## Crystals that contain zinc screened for maximum zone-centre phonon frequency without LO shift

Which of 15 crystals that contain zinc has a maximum zone-centre phonon frequency without LO shift of 178.57 cm⁻¹, within 10.00 cm⁻¹? The maximum zone-centre phonon frequency without LO shift is calculated with PET-MAD-S 1.6 in UPET 0.3.1, one candidate at a time.

The table lists the mean atomic mass of each candidate, which is already known:

```
candidate              mean atomic mass (u)
ZnPbSe2 (I4/mcm)                        108
ZnCd3Se4 (Cm)                            90
Zn2Ga5Ge (P3m1)                          69
ZnSiSbAs (I2_12_12_1)                    73
ZnPbSe2 (P-4m2)                         108
Mg2ZnCdS4 (Cm)                           44
MgZn2AsP (P3m1)                          52
NbZn (P4/mmm)                            79
ZnSnSbAs (R3m)                           95
Zn4TeS3 (P3m1)                           61
NbZn2BAs4 (I-4)                          67
Zn4SeO7 (F-43m)                          38
Ca2ZnAg (Amm2)                           63
Zn10TeSe8S (Cm)                          72
ZnSn2Pb2Te5 (P4mm)                      136
```

The choice is guided by earlier results. For crystals that contain zinc, a higher mean atomic mass mostly means a lower maximum zone-centre phonon frequency without LO shift. The search begins with ZnSn2Pb2Te5. The result is 152.35 cm⁻¹. This is too low. The next candidate should have a lower mean atomic mass. ZnPbSe2 (P-4m2), at 108 u, gives 171.85 cm⁻¹. This crystal is the one we were looking for. The search ends after two runs.